Task: find which of 13 crystals of space group I-42d has an effective hole mass of 0.45 mₑ within 0.02 mₑ, calculating the effective hole mass with HSE06 in VASP for one candidate at a time.

The table lists the band gap of every candidate, as known from earlier calculations.

| candidate | band gap (eV) |
|---|---|
| ZnPbP2 | 0.565 |
| AlAgTe2 | 2.074 |
| ZnGeP2 | 1.960 |
| ZnSnP2 | 1.713 |
| MgPbP2 | 1.148 |
| Ga2GeSe | 1.124 |
| ScCuSe2 | 2.177 |
| Al2GeSe | 1.843 |
| ZnGeSb2 | 0.489 |
| InAgS2 | 1.550 |
| ZnSiP2 | 2.026 |
| BeGeAs2 | 1.318 |
| ZnSiSb2 | 1.181 |

Guide: for crystals of space group I-42d, earlier results show a larger effective hole mass mostly where the band gap is larger.

1. First: Ga2GeSe, giving 0.15 mₑ.
2. Too low, hence InAgS2, with band gap 1.550 eV, which is larger. It gives 0.44 mₑ.

This is the crystal sought. The search took two runs.